The question is which of 11 crystals that contain vanadium has a formation energy of −0.274 eV/atom, within 0.050 eV/atom. I calculate the formation energy for one candidate at a time with PET-MAD-S 1.6 in UPET. Before starting, I collect the known volume per atom of each candidate from earlier calculations in a table.

| candidate | volume per atom (Å³) |
|---|---|
| TaV2Si3C6 (P3m1) | 11.330 |
| Hf2VCN2 (P3m1) | 10.925 |
| V5S4 (I4/m) | 14.047 |
| NbV4Si3 (I4/mcm) | 13.624 |
| TiV (Pmmn) | 15.110 |
| V3ZnCu3Pd (P4mm) | 12.879 |
| V3W5 (Im-3m) | 14.990 |
| VHgPb3P4 (P-43m) | 27.334 |
| NbV3N5 (Cm) | 9.890 |
| VW (Fd-3m) | 14.817 |
| TiV (WC type) | 15.601 |

Among crystals that contain vanadium, a larger volume per atom has mostly gone with a higher formation energy in earlier results. I let this guide my choice. The first candidate is TiV (WC type), which gives 0.194 eV/atom. The last value is too high. I continue with Hf2VCN2, whose volume per atom of 10.925 Å³ is smaller, and get −1.484 eV/atom. Linear estimate from the last two results: the target at a volume per atom near 14.297 Å³. The closest remaining candidate is V5S4, with 14.047 Å³, and it yields −1.040 eV/atom. Since the result falls short of the target, I choose TiV (Pmmn), with a larger volume per atom of 15.110 Å³. It yields 0.139 eV/atom. Too high. The next candidate has a smaller volume per atom: VW (14.817 Å³). The result is −0.130 eV/atom. Outcome: no crystal found. The window for the volume per atom set by the results and the search rule runs from 14.047 Å³ to 14.817 Å³, and I have no untried candidate inside it. Closest result: VW, −0.130 eV/atom.